This section determines the pressure at which GaCuO2 (R-3m) has a maximum zone-centre phonon frequency without LO shift of 753.6 cm⁻¹, within 4.0 cm⁻¹, using PBEsol in VASP. Only the following settings are available for the runs: 0, 5, 10, 15 and 20 GPa.

The search begins at 15 GPa, which gives 775.0 cm⁻¹.

The result exceeds the target. To find which way to move, a second run is made at 10 GPa, with 753.8 cm⁻¹.

That is close enough to 753.6 cm⁻¹, so the search stops after two runs.